I looked for the strain along [110] under uniaxial stress at which the band gap of LiZnP (half-Heusler) reaches 1.67 eV, within 0.01 eV, by calculating it with G0W0@PBE in VASP. All calculations used structures that had previously been relaxed with PBEsol. Only 0, +0.75, +1.5 and +2.25 % can be used as settings.

A first run at 0 % results in 1.79 eV. First run: an extreme setting, and the value is too high. There is nothing further out in that direction, so the search moves the other way. +1.5 % gives 1.71 eV.

A straight line through the last two runs reaches the target at about +2.25 %. The nearest available setting is +2.25 %, which gives 1.67 eV. This is within the tolerance of the target, so I stopped the search here.